## Adjusting biaxial strain in the (0001) plane to obtain a given minimum direct gap for GaBPN (P3m1)

At which biaxial strain in the (0001) plane does the minimum direct gap of GaBPN (P3m1) come to 0.41 eV, within 0.01 eV? I settle this with PBEsol calculations in Quantum ESPRESSO. I can run the calculations only at the following settings: 0, +1.2, +2.4 and +3.6 %.

The first run, at 0 %, gives 0.44 eV. I began at the extreme setting of the range. That result was above the target, which leaves only the settings on one side. With +2.4 % I get 0.33 eV. From a straight line through the last two results, I expect the target near +0.7 %. At +1.2 %, the nearest setting I can use, the result is 0.39 eV. Result of the search: no setting qualifies. The target of 0.41 eV sits between the values from 0 % and +1.2 %, two neighbouring settings, and both miss the tolerance. The best I have is +1.2 %, at 0.39 eV. A straight line through both results crosses 0.41 eV at about +0.7 %.

The table below lists all runs described above, in the order in which I made them.

| strain (%) | minimum direct gap (eV) |
|---|---|
| 0 | 0.44 |
| 2.4 | 0.33 |
| 1.2 | 0.39 |